VSnSe2S2 (P3m1): choosing the biaxial strain in the (0001) plane to reach a given density

At what biaxial strain in the (0001) plane does the density of VSnSe2S2 (P3m1) come to 5.19 g/cm³, within 0.01 g/cm³? Calculations with PBE+D3(BJ) in GPAW provide the answer. I could run the calculations only at the following settings: -1.6, -0.8, 0, +0.8 and +1.6 %.

I began at 0 %, which gave 5.15 g/cm³.

The last result was too low, and because stretching a crystal usually lowers its density, the following run used -0.8 %. It returned 5.19 g/cm³. This falls within the tolerance, and the search was complete.